Searching among point defects in crystals that contain lithium for a given substitution energy

Which of 12 point defects in crystals that contain lithium has a substitution energy of 2.2 eV, to within 0.2 eV? To answer this, the substitution energy is calculated for one candidate at a time, with r2SCAN in the unnamed code.

The following table shows the change in volume per atom of the candidates, as found in earlier calculations.

| candidate | crystal structure | defect | change in volume (%) |
|---|---|---|---|
| LiAuTe | Fddd | Mg-doped, cell of 24 atoms | −3.1 |
| Li2Ga4PtRh | R-3m | In-doped, +2% biaxial strain in the (0001) plane, cell of 32 atoms | 0.6 |
| LiC2O2 | C2/m | P-doped, cell of 50 atoms | 3.6 |
| Li2O | antifluorite | As-doped, cell of 48 atoms | 7.4 |
| LiF | rock salt | O-doped, cell of 54 atoms | 0.5 |
| LiZrAlPd | F-43m | Hf-doped, cell of 32 atoms | −0.3 |
| LiTi2O4 | Imm2 | H-doped, cell of 35 atoms | 0.2 |
| Li4HN | I4_1/a | C-doped, cell of 24 atoms | 3.5 |
| LiAl10CuO16 | P2/m | Zn-doped, cell of 28 atoms | 1.2 |
| Li2Mg | Cmcm | Pb-doped, cell of 36 atoms | −0.9 |
| LiH | rock salt | Mn-doped, cell of 54 atoms | −1.9 |
| LiLa2FeO6 | R-3 | Ir-doped, cell of 40 atoms | 2.1 |

Among point defects in crystals that contain lithium, a larger change in volume per atom has mostly gone together with a higher substitution energy in earlier results, and this is used to choose among the candidates.

1. For the first candidate, C-doped Li4HN, the substitution energy comes out at 3.8 eV.
2. The result is above the target. We therefore move to a smaller change in volume per atom and take Ir-doped LiLa2FeO6 (2.1 %), which gives 2.2 eV.

This crystal meets the requirement, and the search is complete.